Out of 8 crystals of space group P2_1/c, I want one whose minimum direct gap comes to 2.807 eV within 0.080 eV. The calculations use HSE06+D3 in VASP 6.6.1, and I do them for one candidate at a time.

From earlier calculations I already have the volume per atom of every candidate. They are listed here.

| candidate | volume per atom (Å³) |
|---|---|
| C5Br4 | 22.859 |
| H3C4S | 11.985 |
| H4SeCN2 | 13.050 |
| HC5SIO | 17.260 |
| SiTe2 | 34.680 |
| C5Cl4 | 19.336 |
| HC2 | 9.696 |
| H4C5 | 9.533 |

Earlier results for crystals of space group P2_1/c show that those with a larger volume per atom mostly have a smaller minimum direct gap. This relation guides the choice among the candidates.

1. First run: H4C5, giving 4.099 eV.
2. That is too high, so the next candidate should have a larger volume per atom. I chose C5Cl4, whose volume per atom is 19.336 Å³. It gives 3.080 eV.
3. A linear estimate from the last two results points to a volume per atom near 21.962 Å³. The closest remaining crystal is C5Br4, at 22.859 Å³, which gives 2.846 eV.

The result meets the target value 2.807 eV, so this is the crystal I was looking for.